For Hf2Te2SeS (Cm), I want the biaxial strain in the (100) plane that puts the density at 7.87 g/cm³, within 0.02 g/cm³. The runs use PBE+D3(BJ) in the unnamed plane-wave code. My calculations cover -3, -2, -1 and 0 % and nothing else.

I start at 0 %, which gives 7.63 g/cm³.
The last result was too low. Since stretching a crystal usually lowers its density, the target lies toward -2 %, and that run gave 7.88 g/cm³.
This is within the tolerance, so I stopped after two runs.